### Locating a target minimum direct gap among crystals of space group P3m1

A crystal with a minimum direct gap of 0.334 eV, within 0.020 eV, was searched for among 9 crystals of space group P3m1. To this end, the minimum direct gap was computed with GPAW, using revPBE, for one candidate at a time. The crystal structures had been relaxed beforehand with PBE+D3(BJ).

The table below summarizes the mean atomic mass of the candidates, which was known prior to the search.

| candidate | mean atomic mass (u) |
|---|---|
| ZrSn2Se3S3 | 74 |
| HfSnSe3S | 94 |
| WMoTeS3 | 84 |
| TiSn2Se3S3 | 69 |
| GeSn2Se3S3 | 71 |
| HfSn2Se3S3 | 83 |
| W4TeSe7 | 118 |
| W2TeS3 | 99 |
| Mo2TeS3 | 69 |

For crystals of space group P3m1, earlier results indicate that the minimum direct gap is mostly larger when the mean atomic mass is higher. This relation was applied in selecting the candidates.

The calculation for W2TeS3, chosen as the first candidate, yielded 1.076 eV. A crystal with a lower mean atomic mass was required, since the result was too high. For TiSn2Se3S3, with 69 u, the calculation yielded 0.326 eV. With this value, the crystal sought was found, and no further candidates were examined.